The question here is which biaxial strain in the (0001) plane gives BaAg5 (P6/mmm) a density of 8.79 g/cm³, within 0.01 g/cm³. We calculate the density with PBEsol, using GPAW. The calculations are possible at -1.6, -0.8, 0, +0.8 and +1.6 % and at no other setting.

The first run, at 0 %, gives 8.64 g/cm³. So far the result is too low. We know that stretching a crystal usually lowers its density. This points to −1.6 %, which yields 8.79 g/cm³. The search stops here, with two runs in total, because this value matches 8.79 g/cm³ closely enough.